### The share of Y replaced by Sc at which Y3AlGaIn3N8 (Cm) reaches a target formation energy

At which share of Y replaced by Sc does Y3AlGaIn3N8 (Cm) have a formation energy of -0.948 eV/atom, within 0.005 eV/atom? We answer this question with LDA calculations in VASP. We can only run the calculations at 0, 33.3, 66.7 and 100 %.

We begin with a run at 66.7 %, which gives -0.998 eV/atom. The result falls short of the target. To find the direction, we need a second run, and at 100 % it gives -1.053 eV/atom. A straight line through the last two runs reaches the target at about 36 %. The nearest available setting is 33.3 %, which gives -0.961 eV/atom. The last step goes in the right direction but not far enough, so we move on to 0 %. This gives -0.948 eV/atom. The result falls within the tolerance, so no further run is needed.